Target: an effective hole mass of 0.25 mₑ, within 0.01 mₑ, among 16 crystals that contain arsenic. Candidates are computed one by one using GLLB-SC in GPAW. The geometries come from an earlier PBEsol relaxation. Below are the minimum direct gaps of the candidates, as found in earlier calculations.

\begin{tabular}{lrr}
\hline
candidate & structure & minimum direct gap (eV) \\
\hline
Ga2AsP & P-4m2 & 1.92 \\
B3BiSbAs & P3m1 & 0.62 \\
TaAsO4 & Cmmm & 2.19 \\
Al2AsP & P3m1 & 3.33 \\
SrZnCdAs2 & P3m1 & 0.53 \\
Al2InAs3 & Imm2 & 2.10 \\
Ga6AsP5 & P-4m2 & 2.41 \\
BaCa2As2 & Cmc2\_1 & 2.04 \\
MgGeAs2 & Pna2\_1 & 1.70 \\
BAs & zinc blende & 3.86 \\
Al2GaAs3 & I-4m2 & 2.19 \\
ZnSiAs2 & I-42d & 1.95 \\
GaIn4AsP4 & Cm & 1.16 \\
Ga3As2P & Pmm2 & 1.58 \\
Al4As3P & Cm & 3.03 \\
Al3GaAs2P2 & Pm & 2.20 \\
\hline
\end{tabular}

Earlier results show that, for crystals that contain arsenic, the effective hole mass is mostly larger when the minimum direct gap is larger. This guides which candidate comes next.

For GaIn4AsP4, the first candidate, the result is 0.17 mₑ. Since the value is too low, we pick Ga3As2P with its larger minimum direct gap (1.58 eV) and obtain 0.16 mₑ. Contrary to the rule of thumb, Ga3As2P moved the result away from the target. The minimum direct gap alone does not decide, and the search continues. Since the value is too low, we pick MgGeAs2 with its larger minimum direct gap (1.70 eV) and obtain 0.26 mₑ. The result is within tolerance, so this is the crystal sought, and the search ends after three runs.